Finding the thickness of a hydrogen-capped film with (110) faces that gives SnC (zinc blende) a chosen minimum direct gap

At which thickness of a hydrogen-capped film with (110) faces does the minimum direct gap of SnC (zinc blende) reach 4.18 eV, within 0.08 eV? This section answers the question with HSE06+D3(BJ) calculations in VASP 6.6.1. Before these calculations, the structures had been relaxed with another method, PBEsol. The set of allowed settings is limited to 3.6, 5.3, 7.1 and 8.9 Å.

A first calculation at 5.3 Å yields 3.36 eV.

We are below the target, but one run cannot tell us the direction. A second run at 3.6 Å gives 4.20 eV.

With this result close enough to 4.18 eV, the search ends after two runs.